The mean nearest-neighbour distance of WSeS (single layer) is to be brought to 2.494 Å, within 0.003 Å, by choice of the share of W replaced by Nb. Runs at several settings are calculated with PBEsol in GPAW. Runs can be performed at the following settings only: 0, 25, 50, 75 and 100 %.

The search is started at 50 %, where 2.461 Å results. The result is too low, and the direction cannot be told from a single run. At 25 %, 2.447 Å is then found.

The search is turned around to 75 %, on the other side. This gives 2.470 Å. The direction was right, but the step was too short. A run further on, at 100 %, gives 2.494 Å. This result is accepted, as it falls within the tolerance of the target. The search required four runs.